This search looks for the pressure that brings the volume per atom of W (bcc) to 15.325 Å³ within 0.060 Å³. All runs use PET-MAD-S 1.6 in UPET. Runs are possible at 0, 5, 10 and 20 GPa only, so the answer has to be one of these settings.

The first run, at 0 GPa, gives 15.937 Å³. So far the result is too high, and because pressure lowers the volume per atom, the search moves to 5 GPa. There the calculation gives 15.611 Å³. A straight line through the last two runs reaches the target at about 9.4 GPa. The nearest available setting is 10 GPa, which gives 15.315 Å³. With this value inside the tolerance, the search stops after three runs.